Dependence of the lattice parameter a of Ga6In2Te3Se5 (P3m1) on the pressure

At what pressure does the lattice parameter a of Ga6In2Te3Se5 (P3m1) come to 3.942 Å, within 0.003 Å? To find out, calculations were run with PBE+D3(BJ) in VASP. Calculations are available only at the settings 0, 0.5, 1 and 2 GPa.

The search begins at 0 GPa, where the result is 3.958 Å. It is established that pressure usually shortens the lattice parameters. Since the value so far is too high, the search moved to 0.5 GPa, where the calculation gave 3.943 Å. That result is within the tolerance, and the search is complete after two runs.